### Tuning the minimum direct gap of GaAs (zinc blende) by adjusting the shear strain between [110] and [001]

We set out to find which shear strain between [110] and [001] gives GaAs (zinc blende) a minimum direct gap of 1.524 eV, within 0.005 eV, by calculating with r2SCANh in VASP. Any answer has to come from a short list, since runs are available at 0, +0.75, +1.5 and +2.25 % and nowhere in between.

The first run, at +2.25 %, gives 1.454 eV.

The search began at an extreme setting, and the result came out too low. That leaves settings on one side only. Trying +0.75 % next gives 1.525 eV.

The result is within the tolerance, so the search finishes after two runs.